One candidate at a time, r2SCAN runs in the unnamed plane-wave code look for a crystal among 12 crystals that contain aluminium with an effective electron mass of 0.159 mₑ, within 0.020 mₑ. Earlier calculations give the band gap of each candidate:

<table>
<tr><th>candidate</th><th>band gap (eV)</th></tr>
<tr><td>AlGa3P2N2 (Cm)</td><td>0.72</td></tr>
<tr><td>AlGa4Sb5 (I-4m2)</td><td>0.63</td></tr>
<tr><td>AlGaInN3 (P6_3mc)</td><td>1.33</td></tr>
<tr><td>CaAlAsO (P6_3mc)</td><td>2.54</td></tr>
<tr><td>AlIn4As2P3 (R3m)</td><td>0.83</td></tr>
<tr><td>Al3CuP2Te2 (P-4m2)</td><td>0.84</td></tr>
<tr><td>Al2GaB3P6 (P3m1)</td><td>0.69</td></tr>
<tr><td>AlInCu2O4 (C2/m)</td><td>1.28</td></tr>
<tr><td>LaScAl2O6 (I-42m)</td><td>3.50</td></tr>
<tr><td>Al2TeS2 (I4_1md)</td><td>3.12</td></tr>
<tr><td>LuAlO3 (R32)</td><td>4.86</td></tr>
<tr><td>LuAlGa2O6 (Cm)</td><td>3.14</td></tr>
</table>

Earlier results for crystals that contain aluminium show that a larger band gap mostly goes with a larger effective electron mass, which guides the choice.

Starting with Al2TeS2, the calculated effective electron mass is 0.519 mₑ. This is too high. The next candidate should have a smaller band gap. AlGaInN3, at 1.33 eV, gives 0.172 mₑ. With this result the search has found its crystal, after two runs.